Question: what biaxial strain in the (0001) plane gives WSe2 (P6_3/mmc) a density of 9.54 g/cm³, within 0.01 g/cm³? Runs at several settings with SevenNet-l3i5+D3(BJ) in SevenNet answer it. Only the following settings can be run: -1, -0.5, 0, +0.5 and +1 %.

Run 1 is at 0 %. It gives 9.47 g/cm³.

So far the result is too low. From physics we know that stretching a crystal usually lowers its density. Following that, the next run is at -0.5 %, which gives 9.54 g/cm³.

This is within the tolerance, so the search stops here.